**Selecting among crystals that contain hydrogen by band gap**

The search covers 14 crystals that contain hydrogen and stops at one whose band gap is 4.5 eV, within 0.1 eV. Calculations use PBE0 in VASP 6.6.1, one candidate per run. Before these calculations, all structures had been relaxed with PBE.

The mean atomic mass of each candidate is already known and is listed below.

| candidate | structure | mean atomic mass (u) |
|---|---|---|
| Na3NbH6O7 | R3 | 16.5 |
| Na3AsH6O7 | R3 | 15.4 |
| Na3VH6O7 | R3 | 14.0 |
| Na3PH6O7 | R3 | 12.8 |
| RbNaH2O2 | Pm | 23.7 |
| MgH2 | rutile | 8.8 |
| Na3TaH6O7 | R3 | 21.6 |
| LiCuHBr | R3m | 37.8 |
| NaHO | Cmcm | 13.3 |
| InHF2 | P4/mmm | 38.5 |
| SbHF2 | P4/mmm | 40.2 |
| GaHF2 | P4/mmm | 27.2 |
| ScHF2 | P4/mmm | 21.0 |
| YHF2 | P4/mmm | 32.0 |

In crystals that contain hydrogen, the band gap is mostly smaller when the mean atomic mass is higher, as earlier results show. The search uses this trend to pick candidates. The first run, for InHF2, yields a band gap of 3.1 eV. With the value too low, YHF2 follows, with a lower mean atomic mass of 32.0 u. It yields 6.3 eV. Linear estimate from the last two results: a mean atomic mass of about 35.7 u. Nearest candidate left: LiCuHBr, with 37.8 u, giving 4.5 eV. With this value inside the tolerance, the crystal is the one sought, and the workflow finishes after three runs.